Target: a minimum direct gap of 0.955 eV, within 0.050 eV. Candidates: 10 crystals that contain tungsten. Method: PBE in GPAW 26.7.0, one calculation per candidate. Structure relaxation was done separately, with rev-vdW-DF2, ahead of the calculations reported here. Here is the mean atomic mass of every candidate, which is known beforehand.

| candidate | mean atomic mass (u) |
|---|---|
| WMoTe2Se2 (P-6m2) | 115 |
| WMoSe4 (Cc) | 99 |
| WSiP2O8 (Pm) | 33 |
| WSiBi2O8 (Pm) | 63 |
| WSiSb2O8 (Pm) | 49 |
| WSiAs2O8 (Pm) | 41 |
| WMo3Te5S3 (Pm) | 100 |
| WMoTe4 (Pmma) | 132 |
| WMoTe3S (Pmc2_1) | 116 |
| WMoS4 (Cc) | 68 |

The choice is guided by a trend seen earlier for crystals that contain tungsten: those with a higher mean atomic mass tend to have a smaller minimum direct gap. For the first candidate, WMoTe4, the calculated minimum direct gap is 0.819 eV. Too low, so the next pick has a lower mean atomic mass. That is WMoTe3S, at 116 u, and it comes out at 0.824 eV. The result is below the target. Moving to a lower mean atomic mass, we try WMoTe2Se2 (115 u), which gives 0.802 eV. The value for WMoTe2Se2 drifted away from the target despite its mean atomic mass. So mean atomic mass is not all that matters, and the search carries on. Since the value falls short, we turn to WMo3Te5S3, with a lower mean atomic mass of 100 u. The result is 0.954 eV. That is a match, which ends the search after four runs.